On the biaxial strain in the (100) plane required for a prescribed band gap of SiO2 (rutile)

The question addressed here is at which biaxial strain in the (100) plane the band gap of SiO2 (rutile) reaches 7.70 eV, within 0.04 eV. It is answered by HSE06@PBE calculations in GPAW. The calculations were performed on structures relaxed beforehand with PBEsol. Within the present scheme, calculations are possible exclusively at -1.6, -0.8, 0, +0.8 and +1.6 %.

Starting at 0 %, the calculation returns 7.52 eV. As the result is too low and its dependence on the setting is not yet known, a second run follows at +0.8 %, which yields 7.33 eV. A straight line through the last two runs reaches the target at about -0.76 %. The nearest available setting, -0.8 %, gives 7.72 eV. With this result inside the tolerance, the search ends.